This search looks for the biaxial strain in the (0001) plane at which the volume per atom of Gd2O3 (P-3m1) comes to 13.887 Å³, within 0.010 Å³. Each run uses PBEsol in VASP. Only the values -1, -0.5, 0, +0.5 and +1 % can be sampled in the calculations.

We start at +0.5 %. The result is 13.932 Å³. The value is too high at this point. We moved to 0 %, since stretching a crystal usually gives it more volume. The new value is 13.880 Å³. This value is close enough to the target. The search is complete after two runs. The runs, interpolated, place an exact 13.887 Å³ at about +0.067 %.